The target is a volume per atom of 26.89 Å³ within 0.50 Å³. Candidates are 16 crystals that contain dysprosium, calculated successively with PBE in VASP. Already known for all candidates is the mean atomic mass, shown below.

```
candidate     structure  mean atomic mass (u)
Dy2Ni3Si5          Ibam                    64
DyCo5Ni4Ge4      I4/mcm                    70
DyZn8Fe4           Fmmm                    70
LaDyRu6B3C        P-6m2                    79
Dy3GaNiSe7         P6_3                    97
Dy4CoRh6Si6       Im-3m                    88
Dy3In5Co6          Immm                   101
Dy2V5Rh3           Ibam                    89
Dy4CrCd           F-43m                   136
Dy4Co3Ge12         Pmm2                    89
Dy6AlIn6Fe16      Fm-3m                    89
Dy2Fe17C3          R-3m                    60
Dy2CoPb4         P4/nmm                   173
Dy2ScFe2         P4/mbm                    96
DyCoPt         P6_3/mmc                   139
Dy6Fe6As12P5      I-43m                    82
```

The choice is guided by earlier results for crystals that contain dysprosium: those with a higher mean atomic mass mostly have a larger volume per atom.

1. First, Dy2V5Rh3 is calculated: 17.76 Å³.
2. Too low. A higher mean atomic mass is needed, so DyCoPt (mean atomic mass 139 u) is calculated, giving 18.91 Å³.
3. To raise the result, the next candidate has a higher mean atomic mass: Dy2CoPb4 at 173 u, yielding 27.27 Å³.

The search stops here: this is the crystal sought.